Ba2NbFeO6 (P4/mmm): finding the strain along [001] under uniaxial stress that gives a chosen density

The task is to find the strain along [001] under uniaxial stress that gives Ba2NbFeO6 (P4/mmm) a density of 6.580 g/cm³, to within 0.007 g/cm³. The density is calculated with PBEsol in the unnamed plane-wave code. Only the settings 0, +1.2, +2.4 and +3.6 % can be computed.

We begin at 0 %. The result is 6.623 g/cm³.

The value so far is too high. It is known that stretching a crystal usually lowers its density. The next setting is therefore +2.4 %, on the side this points to. It gives 6.536 g/cm³.

The last two runs define a straight line. It meets the target at roughly +1.2 %, so the next run is at +1.2 %. The value is 6.580 g/cm³.

The result falls within the tolerance around the target. The search is complete after three runs.